MgO (rock salt): vary pressure until the mean nearest-neighbour distance is 2.101 Å (tolerance 0.001 Å). Calculated with LAK using VASP. Runs are available only at 0, 1.5, 3 and 4.5 GPa.

Start at 4.5 GPa. Result: 2.084 Å. Value so far is too low. Since pressure usually brings the atoms closer together, the next setting is 1.5 GPa, which gives 2.095 Å.

From a linear fit to the last two runs, target near -0.1 GPa. Closest setting 0 GPa gives 2.101 Å. That meets the tolerance. No further runs needed.

Summary of all runs above, oldest first:

| pressure (GPa) | mean nearest-neighbour distance (Å) |
|---|---|
| 4.5 | 2.084 |
| 1.5 | 2.095 |
| 0 | 2.101 |